For NbW2MoSe8 (Pmm2), the question is which strain along [001] under uniaxial stress yields a density of 7.843 g/cm³, within 0.009 g/cm³. The answer is sought through rev-vdW-DF2 calculations performed with VASP 6.6.1. Results can be obtained at -2, -1, 0, +1 and +2 %. Intermediate or additional settings are not available.

The run at 0 % returns 7.892 g/cm³.

At this stage the result is too high. It is known that stretching a crystal usually lowers its density. The search therefore moves to +2 %, where the value is 7.801 g/cm³.

On a linear estimate from the last two runs, about +1.1 % is required. The run at +1 %, closest to this, gives 7.848 g/cm³.

The value is sufficiently close to the target of 7.843 g/cm³, and the search is complete after three runs.